The question is which of 10 crystals of space group Cm has a density of 9.015 g/cm³, within 0.030 g/cm³. I calculated the density for one candidate at a time, with GFN1-xTB in tblite. Below is the mean atomic mass of each candidate, known before the search.

| candidate | mean atomic mass (u) |
|---|---|
| ZrNbMo4S12 | 52.9 |
| W4Se3S5 | 94.4 |
| Si3Ge8Sn3 | 73.0 |
| SiGe11 | 68.9 |
| AlGaIn2As2P2 | 67.3 |
| Al3Ga3As2P4 | 47.0 |
| Si3GeSnC3 | 39.0 |
| AlInAsP | 61.9 |
| Al2Ga2SbAs2P | 62.0 |
| Al3Ga3As5P | 58.0 |

Earlier results for crystals of space group Cm show that those with a higher mean atomic mass mostly have a higher density. I used that to choose among the candidates.

1. The search began with AlInAsP. That gives 4.354 g/cm³.
2. This falls short. W4Se3S5 has a higher mean atomic mass, 94.4 u, so I tried it next. It gives 9.006 g/cm³.

That matches the target of 9.015 g/cm³. The search ends with this crystal, after two runs.